Calculations with PBEsol in Quantum ESPRESSO 7.5, carried out for one candidate at a time, are used to find which of 12 crystals that contain nitrogen has an effective electron mass of 0.59 mₑ within 0.02 mₑ.

Values of minimum direct gap for the candidates, obtained in earlier calculations, are collected in the table below.

| candidate | structure | minimum direct gap (eV) |
|---|---|---|
| Si3N4 | I-43d | 4.16 |
| AlGa2AsN2 | C222_1 | 0.89 |
| Al2GaB3N6 | Cm | 4.13 |
| AlB3P2N2 | P3m1 | 0.94 |
| Y2Al3Ga3N8 | Pm | 2.52 |
| GaB2N3 | Imm2 | 3.06 |
| YScGaN3 | Imm2 | 1.56 |
| ScIn2N3 | P-3m1 | 1.22 |
| Al2GaN3 | P3m1 | 2.93 |
| CsLiSnN2 | P-4m2 | 0.83 |
| YSc2InN4 | I4/mmm | 0.62 |
| Si5PbN8 | I-4 | 2.36 |

Earlier results for crystals that contain nitrogen show that those with a larger minimum direct gap mostly have a larger effective electron mass. This trend guides the choice of candidates.

The search begins with YSc2InN4, whose effective electron mass comes out as 0.30 mₑ. As the result falls short of the target, the next candidate has a larger minimum direct gap. This is GaB2N3, at 3.06 eV, which gives 0.41 mₑ. This is too low, so a crystal with a larger minimum direct gap is taken next: Si3N4, whose minimum direct gap is 4.16 eV. It gives 0.61 mₑ. Si3N4 meets the target with 0.61 mₑ, after three runs.